## Search among crystals of four elements for a given band gap

Task: among 10 crystals of four elements, find one with a band gap of 2.186 eV ± 0.200 eV. Candidates are calculated one by one with LAK in VASP. Earlier calculations give the mean nearest-neighbour distance of all candidates. They are collected in the following table.

\begin{tabular}{lr}
\hline
candidate & mean nearest-neighbour distance (Å) \\
\hline
Hf2Ti2VN5 (R-3m) & 2.1724 \\
CaPbPBr (Pmm2) & 2.7634 \\
GaInAsP (P-4m2) & 2.5151 \\
BaSnB2O6 (R-3) & 1.5841 \\
ZnCu2GeS4 (I-42m) & 2.3025 \\
AlInB2O6 (R-3) & 1.5169 \\
AlGaIn2As4 (P3m1) & 2.5565 \\
HfTi4VN6 (P3m1) & 2.1449 \\
ZrTiSi2O8 (P-4m2) & 1.6614 \\
Al3NiRhIr (P3m1) & 2.5443 \\
\hline
\end{tabular}

Among crystals of four elements, earlier results indicate that a larger mean nearest-neighbour distance mostly goes with a smaller band gap. The choice of candidates was guided by this.

1. The first candidate is HfTi4VN6. Its band gap comes out as 0.000 eV.
2. Too low. Next is BaSnB2O6, whose mean nearest-neighbour distance is smaller (1.5841 Å). Result: 4.663 eV.
3. Too high. Next is ZrTiSi2O8, whose mean nearest-neighbour distance is larger (1.6614 Å). Result: 4.538 eV.

Search closed without a match. From the results so far and the rule used to guide the search, the wanted crystal is expected to have a mean nearest-neighbour distance between 1.6614 Å and 2.1449 Å, but none of the untried candidates falls in that range. The closest result was obtained for HfTi4VN6, at 0.000 eV. Runs made: three runs.